Using CP2K 2026.2 with PBE+D3(BJ), we change the strain along [001] under uniaxial stress for CaIn2Si2 (P4mm) until its mean nearest-neighbour distance lies within 0.0007 Å of 2.7877 Å. You can run the calculation at 0, +0.5, +1 and +1.5 %, but at no other setting.

At +1.5 %, the first result is 2.7929 Å.

So far the result is too high, and stretching a crystal usually moves its atoms apart. The search therefore moves to +0.5 % and obtains 2.7856 Å.

A straight line through the last two results points to roughly +0.79 %. We take +1 %, the nearest setting available, and get 2.7892 Å.

The search ends without a match. +0.5 % and +1 % are adjacent settings whose results bracket 2.7877 Å, but neither is within the tolerance. Closest: +1 %, giving 2.7892 Å. A straight line between the two reaches the target near +0.79 %.